The question addressed here is what biaxial strain in the (100) plane gives MgZnO2 (P-4m2) a band gap of 1.82 eV, allowing a deviation of 0.01 eV. It is answered by calculations with PBE in FLEUR MaX-R8.1. The available settings are limited to -1.2, 0, +1.2 and +2.4 %.

At 0 %, the initial calculation yields 1.91 eV. The value is too high. To establish which way to move, a further run is made at +2.4 %, with the result 1.72 eV. A linear estimate from the last two results places the target near +1.1 %, so the next run is made at +1.2 %, yielding 1.82 eV. The tolerance is satisfied with this run, which concludes the search after three runs.